Target: ionisation energy of 6.351 eV (tolerance 0.200 eV). Candidates: 14 films with (100) faces. Method: PBE, CP2K, one candidate per run. Before the property calculations, each structure was relaxed with r2SCAN. Values of the band gap, known from earlier calculations, are:

```
candidate	crystal structure	film	band gap (eV)
SnO2(100)	rutile	9.7 Å	1.519
Al2O3(100)	C2/m	17.4 Å	4.534
HfSiO4(100)	P-42_1m	6.7 Å	3.615
Si2Ge3Sn(100)	I-4m2	4.1 Å, H-capped	1.473
TiSiO4(100)	C2/m	13.3 Å	1.409
CsAuO(100)	Cmcm	8.7 Å	0.989
GaIn3Te4(100)	I-42m	12.4 Å	0.291
ZrO2(100)	P4_2/nmc	3.6 Å	3.597
BaSrF4(100)	P4/nmm	6.3 Å	5.249
Hg3Te2Se(100)	I-4m2	6.8 Å	0.608
Mg4Zn3O7(100)	C2/m	9.5 Å	1.608
AlGa2As3(100)	Imm2	4.0 Å	1.754
Sc2GaN3(100)	Cmc2_1	16.1 Å	1.172
Ag3PS4(100)	Pmn2_1	11.3 Å	1.782
```

In earlier results for films with (100) faces, band gap and ionisation energy mostly rise together: a larger band gap means a higher ionisation energy. This informs which candidate is tried.

1. The first candidate is Si2Ge3Sn(100). Its ionisation energy is 4.702 eV.
2. Since the value is below the target, ZrO2(100) is chosen for its larger band gap (3.597 eV). Result: 6.261 eV.

The crystal sought has been found, after two runs.